Suppose we need a crystal with a minimum direct gap of 1.0 eV, within 0.1 eV, and we have 8 crystals that contain molybdenum to choose from. The minimum direct gap is calculated with LDA in PySCF 2.15.1, one candidate at a time. It is important to know that the atomic positions and cell shapes came from an earlier relaxation with PBE+D3(BJ).

To guide the search, we use the mean atomic mass, which is already known for every candidate and is listed in the following table.

```
candidate   structure  mean atomic mass (u)
W2Mo2Se3S5         Pm                    80
W2Mo2SeS7          Pm                    72
Mo4Se7S          P3m1                    81
WMoTe2Se2       P-6m2                   115
WMoS4              Pm                    68
W3MoTe2Se6       Pmm2                   115
MoSeS          P6_3mc                    69
WMo3TeS7         P3m1                    69
```

Earlier results for crystals that contain molybdenum show that those with a higher mean atomic mass mostly have a smaller minimum direct gap, and we can use this to guide our choice. The first candidate is WMo3TeS7, and the calculation gives a minimum direct gap of 1.2 eV. The result is too high. Following our rule, we turn to W2Mo2Se3S5, which has a higher mean atomic mass of 80 u, and obtain 1.2 eV. This is too high, so we next try a crystal with a higher mean atomic mass: Mo4Se7S, whose mean atomic mass is 81 u. It gives 1.0 eV. This crystal therefore meets the target of 1.0 eV within the tolerance, and the search stops after three runs.